### A search over strain along [0001] under uniaxial stress for a target transverse strain of LiTaNbAgO6 (R3)

At which strain along [0001] under uniaxial stress does LiTaNbAgO6 (R3) have a transverse strain of −0.46 %, within 0.05 %? We answer this question with PBE calculations in VASP. The calculations are possible at -2, -1, +1 and +2 % and at no other setting.

The search starts at −1 %, where the result is 0.27 %. So far the result is too high. We know that a crystal that is stretched in one direction usually shrinks across it. This points to +2 %, which yields −0.49 %. This meets the target of −0.46 % within the tolerance, and the search finishes after two runs.